# Which of the crystals that contain germanium has the wanted Young's modulus

I looked for a crystal among 9 crystals that contain germanium whose Young's modulus is 48 GPa, allowing 10 GPa either way, using MACE-MPA-0 in MACE on one candidate at a time. I list the volume per atom of each candidate here, as known from earlier calculations.

| candidate | volume per atom (Å³) |
|---|---|
| Si2Ge2PbC (Imm2) | 21.69 |
| Fe2CoGe (F-43m) | 11.84 |
| Si2Ge3Pb (I-4m2) | 24.65 |
| HfSiGeSnO8 (P-1) | 10.65 |
| YTaSiGe (Pc) | 18.58 |
| Mo3Si4Ge2 (Fmm2) | 14.13 |
| WMoSi2Ge2 (Amm2) | 14.41 |
| PtIr3Si3Ge (Pm) | 15.03 |
| ZrHfNbGeO8 (I-4) | 10.96 |

For crystals that contain germanium, earlier results suggest that the Young's modulus is mostly lower when the volume per atom is larger. I pick the next candidate with this in mind.

My first calculation is for WMoSi2Ge2. The result is 357 GPa. That is too high, so I take a crystal with a larger volume per atom: Si2Ge3Pb, with 24.65 Å³. It gives 56 GPa. The result is close enough to 48 GPa, which makes this the crystal I was after.